## How pressure controls the density of Nd2TiZnO6 (P4/mmm)

The task: find the pressure at which the density of Nd2TiZnO6 (P4/mmm) comes to 6.95 g/cm³, within 0.03 g/cm³. The runs use MACE-MPA-0 in MACE 0.3.16. For this search, the available settings are 0, 5, 10 and 15 GPa. Values in between cannot be calculated.

At 0 GPa, the first run gives 6.76 g/cm³.

We know that pressure raises the density. The current value is too low. This points to 5 GPa as the next setting. The result is 6.95 g/cm³. That is close enough to 6.95 g/cm³. The search stops after two runs.